The minimum direct gap of Ga2InP3 (I-4m2) should come to 0.98 eV, within 0.01 eV. The strain along [100] under uniaxial stress that achieves this is sought with rVV10 in VASP. These calculations used structures already relaxed with r2SCAN. The available settings are -3.6, -2.4, -1.2 and 0 %, and nothing in between can be run.

Run one: 0 %, giving 1.01 eV. Already at an end of the range, the first run gave a value that is too high. That leaves settings on one side only. Next is −2.4 %, which gives 0.94 eV. From the last two runs, a linear estimate gives roughly −1.0 %. −1.2 % is the nearest setting on offer, and it yields 0.98 eV. Close enough to 0.98 eV. The search stops after three runs.